**Searching crystals that contain niobium for a set formation energy**

The task was to find, among 9 crystals that contain niobium, one whose formation energy was -0.80 eV/atom within 0.08 eV/atom. Candidates were calculated one at a time with PBEsol in VASP 6.6.1. Each candidate's mean nearest-neighbour distance, taken from earlier calculations, is given in the table.

<table>
<tr><th>candidate</th><th>structure</th><th>mean nearest-neighbour distance (Å)</th></tr>
<tr><td>NbPS4</td><td>I-4</td><td>2.1616</td></tr>
<tr><td>NbCu3S4</td><td>P-43m</td><td>2.3158</td></tr>
<tr><td>KNaTaNbO6</td><td>R3m</td><td>2.0858</td></tr>
<tr><td>Nb3P2C</td><td>P-3m1</td><td>2.3629</td></tr>
<tr><td>LiScNbAlO6</td><td>Pm</td><td>1.8823</td></tr>
<tr><td>Nb2N3</td><td>P-3m1</td><td>1.8465</td></tr>
<tr><td>TaNbAg2O6</td><td>C2</td><td>1.9816</td></tr>
<tr><td>Sc3NbN4</td><td>Pm-3m</td><td>2.2122</td></tr>
<tr><td>TaNbCN</td><td>P-6m2</td><td>2.2145</td></tr>
</table>

Among crystals that contain niobium, earlier results had shown that the formation energy was mostly higher where the mean nearest-neighbour distance was larger. We used this to pick candidates.

The search began with KNaTaNbO6, at -2.67 eV/atom. The result was below the target, so Nb3P2C came next, at a larger mean nearest-neighbour distance of 2.3629 Å. It gave -0.69 eV/atom. A linear estimate from the last two results gave a mean nearest-neighbour distance of about 2.3475 Å. The closest remaining candidate was NbCu3S4 (2.3158 Å), which gave -0.63 eV/atom. NbCu3S4 did not follow the rule of thumb, and its result moved away from the target. The mean nearest-neighbour distance was clearly not all that mattered, and we kept going. Since the result was too high, we chose TaNbCN, with a smaller mean nearest-neighbour distance of 2.2145 Å. It gave -0.82 eV/atom. After four runs, TaNbCN gave -0.82 eV/atom and met the target.